### The pressure required for a set volume per atom in ZnTe (zinc blende)

We seek the pressure at which ZnTe (zinc blende) has a volume per atom of 25.9 Å³, to within 0.1 Å³. The volume per atom is calculated with PBEsol using Quantum ESPRESSO. Consider only 0, 1.5, 3 and 4.5 GPa, since runs at any other setting are not possible here.

Start with 3 GPa. The result is 26.5 Å³. The value so far is too high. Since pressure lowers the volume per atom, the next setting is 4.5 GPa. It gives 26.0 Å³. The value is accepted. In total, two runs were made.